Finding a crystal with the right Debye temperature among crystals that contain nickel

We have 13 crystals that contain nickel, and we want the one whose Debye temperature comes to 209 K, give or take 10 K. Each candidate gets its own PET-OMat-S calculation in UPET.

The table below lists the mean nearest-neighbour distance for each candidate, taken from earlier calculations.

\begin{tabular}{lrr}
\hline
candidate & structure & mean nearest-neighbour distance (Å) \\
\hline
Ni5Pd3Si2Ge6 & Pm & 2.4017 \\
GaNi4Ge3 & Im-3m & 2.5559 \\
In4NiAu & P4/mmm & 2.7439 \\
Fe2Ni5Pt & Pmmm & 2.5119 \\
Co3NiRu & R3m & 2.4963 \\
CoNi2Cu & P3m1 & 2.4677 \\
La2Ni4SiGe3 & Amm2 & 2.5162 \\
Mn2NiCu & R3m & 2.4352 \\
MnFeNi3Pd3 & P-4m2 & 2.5836 \\
NiPtW & Imm2 & 2.6556 \\
Al3CoNiCu & P3m1 & 2.4797 \\
TiAlCoNi & Pmmm & 2.5177 \\
Ti2FeNiO6 & R3 & 1.9220 \\
\hline
\end{tabular}

Earlier results for crystals that contain nickel show that those with a larger mean nearest-neighbour distance mostly have a lower Debye temperature, and we use this to guide the choice.

Our first choice is Co3NiRu, and we get 482 K. The result exceeds the target. The next choice, In4NiAu, has a larger mean nearest-neighbour distance of 2.7439 Å and gives 206 K. That matches the target of 209 K, and we can stop after two runs.